**The density of states near the Fermi level across crystals that contain tin and how to hit a target**

Which of 12 crystals that contain tin has a density of states near the Fermi level of 0.54 states/eV per atom, within 0.01 states/eV per atom? We calculate the density of states near the Fermi level for one candidate at a time with LDA (VWN) in FLEUR. The geometries were taken from an earlier relaxation carried out with rev-vdW-DF2.

We already know the mean atomic mass of each candidate, collected in the table below.

```
candidate  structure  mean atomic mass (u)
NbSn2S6        P-3m1                  58.1
Sn6O           P-31m                 104.0
VSn2S6         P-3m1                  53.4
ZnSnS2          P4mm                  62.1
SnTeSe          P3m1                 108.4
WSn2S6         P-3m1                  68.2
MoSnSe4         P2/m                  88.4
ZrWSn2S4       P-6m2                  80.1
TaPtSnS6        P3m1                  76.3
Si3GeSnC3       P3m1                  39.0
SnPbSe3          R3m                 112.6
CdSnTe2         P4mm                 121.6
```

The choice is guided by earlier results for crystals that contain tin: those whose mean atomic mass is higher mostly have a density of states near the Fermi level that is higher.

The search opens with SnTeSe, and its density of states near the Fermi level is 0.56 states/eV per atom. That is too high, so we turn to a crystal with a lower mean atomic mass: Sn6O, whose mean atomic mass is 104.0 u. It gives 0.55 states/eV per atom. This is the crystal we were looking for, so the search stops here.